The question is at which biaxial strain in the (010) plane the mean nearest-neighbour distance of Zn2SiGeP4 (Pc) reaches 2.2935 Å, within 0.0010 Å. I answered it with r2SCAN calculations in VASP 6.6.1. At the moment the only settings I can compute are 0, +1.2, +2.4 and +3.6 %.

At 0 %, the first result is 2.2837 Å. Right now the value is too low. Since stretching a crystal usually moves its atoms apart, I moved to +1.2 %. The value there is 2.2941 Å. This is close enough to 2.2935 Å. The search ends after two runs. An interpolation between the runs places exactly 2.2935 Å near +1.13 %.